Which of 9 crystals that contain mercury has a band gap of 0.85 eV, within 0.06 eV? The band gap is calculated with r2SCAN in VASP 6.6.1, one candidate at a time.

For each candidate, the formation energy is already available from previous calculations.

| candidate | structure | formation energy (eV/atom) |
|---|---|---|
| HgGeSnO | R3m | -0.2117 |
| Mg4Hg2TeSe5 | P3m1 | -1.0114 |
| Zn5HgS6 | P3m1 | -0.8286 |
| ZnHg2Te3 | I2_12_12_1 | -0.2029 |
| CdCu4HgSn2Te8 | Amm2 | -0.2349 |
| ZnCd4HgTe6 | Pm | -0.4926 |
| MgHgS2 | I-42d | -0.9198 |
| AuHg2 | P4/mmm | 0.0716 |
| Zn2Cd3HgTe6 | Cm | -0.4830 |

In earlier results for crystals that contain mercury, the formation energy and the band gap mostly move in opposite directions: a higher formation energy comes with a smaller band gap. The search uses this. ZnHg2Te3 is calculated first and gives a band gap of 0.00 eV. To raise the value, a candidate with a lower formation energy is taken: ZnCd4HgTe6, at -0.4926 eV/atom. The result is 0.85 eV. This is the crystal sought. The search ends after two runs.